Search among crystals of three elements for a crystal with a given minimum direct gap

This search looked for a crystal among 14 crystals of three elements whose minimum direct gap was 4.102 eV to within 0.100 eV. Each candidate was calculated separately with HSE06@PBE in GPAW. Structural relaxation had been done earlier with r2SCAN, and those structures were used as input.

Values of mean atomic mass, available in advance for all candidates, are listed here.

```
candidate  structure  mean atomic mass (u)
Al3InSe6          Cm                    67
Na3NbO8        I-42m                    24
BaZnF4        Cmc2_1                    46
GaIn3H12        R-3m                    27
Ag2PtCl6       Fm-3m                    69
Mg2SnS3        P-3m1                    44
TaRhO4        I4_1md                    58
Si3Ge3N8          C2                    30
Si5Ge6Sn          Pm                    58
SiGe5N8           Pm                    36
AlGa2N3         P3m1                    35
Mg3ZnO4        P-6m2                    25
ZnCd5Te6        P31m                   116
MgSiAs2        I-42d                    51
```

Candidates were picked using a trend seen in earlier results for crystals of three elements, where those with a higher mean atomic mass mostly showed a smaller minimum direct gap. Starting with Si5Ge6Sn, the result was 0.855 eV. To bring the value up toward the target, Na3NbO8 was taken next for its lower mean atomic mass of 24 u. The result was 5.081 eV. A straight line through the last two results put the target at a mean atomic mass of about 32 u. Of the remaining candidates, Si3Ge3N8 came nearest, with 30 u, and it gave 4.652 eV. The last two results, joined by a straight line, suggested a mean atomic mass of about 38 u. The next run was therefore for SiGe5N8, at 36 u, and gave 4.042 eV. The tolerance was met with this crystal, and the search ended.